## Finding a crystal with the right maximum zone-centre phonon frequency without LO shift among crystals that contain zinc

We have 14 crystals that contain zinc and want the one whose maximum zone-centre phonon frequency without LO shift is 989 cm⁻¹, within 20 cm⁻¹. Each candidate gets its own MACE-MPA-0 calculation in MACE, one after another. Here is the mean atomic mass for each candidate, known before we start:

| candidate | mean atomic mass (u) |
|---|---|
| Sc2ZnGeO6 (P4/mmm) | 32.39 |
| Zn5CdTeS5 (P3m1) | 60.60 |
| ZnGa2SnO6 (P-6m2) | 41.95 |
| MgZnSi2O6 (Cm) | 24.18 |
| Zn5HgTe6 (P3m1) | 107.76 |
| Ba2ZnTeO6 (Fm-3m) | 56.36 |
| Zn5HgSe3S3 (P3m1) | 71.72 |
| ZnGaAuO4 (R3m) | 56.58 |
| Zn2HgSeS2 (P3m1) | 79.07 |
| Ti12Zn2TlSn (P-6m2) | 64.27 |
| Ca4ZnO5 (I4/m) | 30.57 |
| Sc2ZnGeO6 (P-6m2) | 32.39 |
| MnZnCd2S4 (Cm) | 59.17 |
| YNbZn2O6 (Cc) | 40.86 |

We lean on earlier results for crystals that contain zinc here, which show that those with a higher mean atomic mass mostly have a lower maximum zone-centre phonon frequency without LO shift. We start with Ti12Zn2TlSn, and its maximum zone-centre phonon frequency without LO shift comes out as 195 cm⁻¹. Since that is too low, MgZnSi2O6, with a lower mean atomic mass of 24.18 u, is next. Result: 976 cm⁻¹. So the search stops here, since this crystal is the one we were after, found after two runs.